**Identifying a crystal of specified volume per atom among crystals of space group P-6m2**

Calculations with PBE+D3(BJ), performed in VASP 6.6.1 for one candidate at a time, are used to find which of 14 crystals of space group P-6m2 has a volume per atom of 22.5 Å³ to within 0.4 Å³. For all candidates, the mean atomic mass is available in advance, as shown below.

| candidate | mean atomic mass (u) |
|---|---|
| InAu2HgSn | 165.61 |
| Mo2SeS3 | 61.18 |
| VReSe4 | 92.17 |
| In2CdSnO6 | 55.68 |
| PtW3S8 | 83.59 |
| B4PN3 | 14.53 |
| TaNbTe2S2 | 98.86 |
| HfWO4 | 71.05 |
| WMo3Se8 | 91.95 |
| Al3GaB4As4N4 | 34.35 |
| NbMoSe4 | 84.12 |
| ZrW2MoS8 | 67.61 |
| ZrReS4 | 67.61 |
| NbVMo2S8 | 49.35 |

The choice of candidates is guided by earlier results for crystals of space group P-6m2, in which a higher mean atomic mass mostly accompanies a larger volume per atom.

Starting with VReSe4, one obtains a volume per atom of 19.0 Å³. Since the result is too low, the search moves to a higher mean atomic mass. The candidate TaNbTe2S2, whose mean atomic mass is 98.86 u, gives 21.1 Å³. This is too low, so a crystal with a higher mean atomic mass is taken next. The choice is InAu2HgSn, with a mean atomic mass of 165.61 u, and it gives 23.3 Å³. On the basis of the results so far and the rule that guided the search, the wanted crystal should have a mean atomic mass between 98.86 u and 165.61 u. None of the remaining untried candidates lies in that range, so the search ends here without a match. The closest result was that of InAu2HgSn, with 23.3 Å³.